We sought the biaxial strain in the (001) plane at which the volume per atom of Cu3AgBr4 (P-43m) reaches 26.19 Å³, within 0.02 Å³. The volume per atom was calculated with GFN1-xTB in tblite. Only -2, -1, 0, +1 and +2 % are available as settings for the runs.

The first run, at 0 %, gives 26.09 Å³. The current result is too low. Because stretching a crystal usually gives it more volume, the search moved to +1 %, which gave 26.19 Å³. This is within the tolerance, and the search ends.